We search 11 crystals of space group P-3m1 for one with a volume per atom of 22.6 Å³, within 0.2 Å³, and calculate the volume per atom with r2SCAN+D3(BJ) in the unnamed code for one candidate at a time.

Each candidate comes with a known mean atomic mass, listed below.

```
candidate	mean atomic mass (u)
Zn2Al2Se5	64.4
AlInCu2Se4	73.1
Pt3SnS8	80.0
ZrTeSe	99.3
Si2SeS3	38.6
NbTeSe	99.8
HfSnS4	70.9
TaNbS4	67.0
HfTiS4	59.1
Mg2SiO4	20.1
ZrHf2S6	71.2
```

The search relies on earlier results for crystals of space group P-3m1, in which a higher mean atomic mass mostly comes with a larger volume per atom. Our first calculation, for ZrTeSe, yields a volume per atom of 28.1 Å³. To bring the value down, we take HfSnS4, a crystal with a lower mean atomic mass of 70.9 u. The result is 22.7 Å³. This crystal is the one the search looks for, so it ends here.